Search over pressure for a target density of Ti2SiGe (Pmmm)

For Ti2SiGe (Pmmm), the question is which pressure gives a density of 5.75 g/cm³ within 0.04 g/cm³. Each run is a PBEsol calculation in CP2K 2026.2. The entries for this crystal cover 0, 5, 10 and 20 GPa and no other settings.

First run: 0 GPa, giving 5.36 g/cm³.

The last result is too low. As pressure raises the density, the next candidate is 10 GPa, whose run gives 5.76 g/cm³.

This is within the tolerance of the target, and the search ends after two runs.

The runs, interpolated, place exactly 5.75 g/cm³ near 9.75 GPa.